For GeO2 (rutile), the question is which strain along [100] under uniaxial stress brings the maximum zone-centre phonon frequency without LO shift to 979.59 cm⁻¹, within 1.00 cm⁻¹. This is answered by calculations with rigid-ion Morse in LAMMPS 22 Jul 2025. Runs are limited to -1.6, -0.8, 0, +0.8 and +1.6 %, and no intermediate settings are available.

The first run, at 0 %, gives 974.45 cm⁻¹. The value falls short of the target. Since one run alone does not indicate the direction, we try +1.6 % next and obtain 963.33 cm⁻¹. The last two results define a straight line that meets the target at about -0.74 %. At -0.8 %, the nearest setting available, the value is 980.10 cm⁻¹. The result is within the tolerance of the target value, so no further runs are needed.